Finding the pressure at which ZrC (rock salt) reaches a wanted density

We look for the pressure at which ZrC (rock salt) has a density of 6.52 g/cm³ (to within 0.01 g/cm³), using MACE-MPA-0 in MACE. Runs can be performed at 0, 2, 4 and 6 GPa, but not at any intermediate setting.

We start at 6 GPa, which gives 6.62 g/cm³.

The result so far is too high. Since pressure raises the density, we move to 2 GPa, which gives 6.53 g/cm³.

The result falls within the tolerance, and no further runs are needed.